**Matching a wanted maximum atomic spin moment within films that contain cobalt**

Using VASP with r2SCAN, we calculate the maximum atomic spin moment of 8 films that contain cobalt one by one until one comes to 3.1 μB, within 0.1 μB. Before these calculations, all structures were relaxed with a different method, LDA.

Earlier calculations give the density of states near the Fermi level of each candidate:

| candidate | crystal structure | film | DOS within 0.2 eV of the Fermi level (states/eV per atom) |
|---|---|---|---|
| CoRh(100) | Pmmn | 7.8 Å | 0.9 |
| FeCoNi(100) | C2/m | 17.8 Å | 0.8 |
| Fe2CoNi(110) | P4/mmm | 6.0 Å | 0.6 |
| Fe2CoNi2Pt(100) | – | 12 Å, Pt at the surface | 0.7 |
| CoPd(10-10) | P-3m1 | 4.5 Å | 0.9 |
| MnCoSi(010) | Pnma | 5.3 Å | 0.6 |
| Co4Cu(001) | Immm | 6.1 Å | 0.8 |
| FeCoNiPt(110) | P4mm | 3.7 Å | 0.8 |

Candidates are chosen using a trend seen in earlier results for films that contain cobalt. Those with a higher density of states near the Fermi level mostly show a smaller maximum atomic spin moment.

We begin with Co4Cu(001), which gives 1.9 μB. The value is short of the target, so we pick Fe2CoNi(110), whose density of states near the Fermi level is lower at 0.6 states/eV per atom. The calculation gives 3.1 μB. This crystal falls within the tolerance and is therefore the match. The search took two runs.